At which biaxial strain in the (010) plane does the density of Ti3CN2 (Immm) come to 5.06 g/cm³, within 0.02 g/cm³? Calculations with MACE-MPA-0 in MACE 0.3.16 give the answer. Keep in mind that runs exist for -2.4, -1.2, 0, +1.2 and +2.4 % only.

A first calculation at -2.4 % yields 5.45 g/cm³. We know that stretching a crystal usually lowers its density. With the value too high, the next run uses 0 % and gives 5.25 g/cm³. Drawing a straight line through the last two results, we expect the target at about +2.3 %. The run at +2.4 %, the nearest setting we can use, gives 5.06 g/cm³. With this result the target of 5.06 g/cm³ is met, and the search ends.